Goal: find the biaxial strain in the (001) plane at which the in-plane stress of AlGa2SbAs2 (Cm) reaches -2.376 GPa, within 0.200 GPa. Calculated with PET-MAD-S 1.6 in UPET. We can compute at -2, -1, +1 and +2 % and at no other settings.

Run 1, at +1 %, gives 1.044 GPa.

So far the value is too high. We know that more stretching needs more tensile stress. That points to -1 %, which gives -1.192 GPa.

From a straight line through the last two results: about -2.1 %. Nearest setting, -2 %, gives -2.412 GPa.

Close enough to -2.376 GPa. Search done after three runs.